## Tuning the volume per atom of RbAlO2 (Fd-3m) by varying the biaxial strain in the (001) plane

For RbAlO2 (Fd-3m), find the biaxial strain in the (001) plane that gives a volume per atom of 17.43 Å³, within 0.01 Å³. Method RPBE, program SIESTA 5.4.2. The settings are limited to 0, +0.8, +1.6 and +2.4 %.

Run 1, at 0 %, gives 17.24 Å³. Value too low. Because stretching a crystal usually gives it more volume, the search moves to +1.6 %. Result: 17.42 Å³. That meets the target of 17.43 Å³ within tolerance after two runs. Search complete.